A target density of states near the Fermi level among crystals that contain hafnium

The target is a density of states near the Fermi level of 1.256 states/eV per atom, with a tolerance of 0.050 states/eV per atom. We compute candidates from 9 crystals that contain hafnium one after the other, using RPBE in PySCF. A relaxation with PBEsol precedes these calculations and fixes the structures.

For each candidate we already know the mean atomic mass, given below:

| candidate | structure | mean atomic mass (u) |
|---|---|---|
| HfTi3Si4 | Pmmm | 54.30 |
| HfNbSn2O6 | P4/mmm | 60.48 |
| Hf3Ru3BiAsP | P-6 | 128.17 |
| HfTa3Si4 | Pmmm | 104.21 |
| HfC | P6_3/mmc | 95.25 |
| Hf3Nb2 | P3m1 | 144.26 |
| HfFeGe | P-62m | 102.32 |
| Hf3P2S3 | P-62m | 86.70 |
| Hf3Ta2 | P3m1 | 179.47 |

Among crystals that contain hafnium, a higher mean atomic mass mostly goes with a higher density of states near the Fermi level, according to earlier results. We use this to pick the next candidate.

Candidate one is HfNbSn2O6, which yields 0.346 states/eV per atom.

The result lies below the target. We move to a higher mean atomic mass and choose Hf3Nb2 (144.26 u), which yields 1.287 states/eV per atom.

The value meets the target of 1.256 states/eV per atom within the tolerance, so this crystal is the one we want.